For Ge2SeS (Pmn2_1), a minimum direct gap of 0.97 eV is targeted, with a tolerance of 0.01 eV. The pressure is varied, and each setting is calculated with optB88-vdW in SIESTA 5.4.2. The available runs cover the settings 0, 1.5, 3 and 4.5 GPa. No other setting can be run.

The first run, at 0 GPa, gives 1.17 eV. The first run was made at an extreme setting. Its result was too high. This left only the settings on one side as candidates. The next choice was 3 GPa, which gave 1.05 eV. The last two runs suggest, by a linear estimate, a setting of about 5.0 GPa. The closest available one is 4.5 GPa. It gives 0.97 eV. With this result, the target of 0.97 eV is met within the tolerance. The search is complete.